# Which of the crystals of the CsCl type had the wanted Young's modulus

Among 10 crystals of the CsCl type, one was sought with a Young's modulus of 257 GPa, within 8 GPa. The optB88-vdW calculations, run in SIESTA 5.4.2, took one candidate at a time.

The table below shows the volume per atom for every candidate, taken from earlier calculations.

```
candidate  volume per atom (Å³)
NiSn                       16.3
FeCo                       11.5
LiMg                       20.2
LaCd                       29.7
AlRu                       13.8
LaIn                       31.0
TiRu                       14.7
ZnNi                       11.9
MgAg                       18.3
LaAg                       27.3
```

Earlier results for crystals of the CsCl type showed that those with a larger volume per atom mostly had a lower Young's modulus, and this guided the choice.

1. LaCd was calculated first. Its Young's modulus came to 51 GPa.
2. The value was too low, pointing to a smaller volume per atom. The next candidate, AlRu with 13.8 Å³, gave 260 GPa.

This was the crystal in question, since its value lay within the tolerance of the target.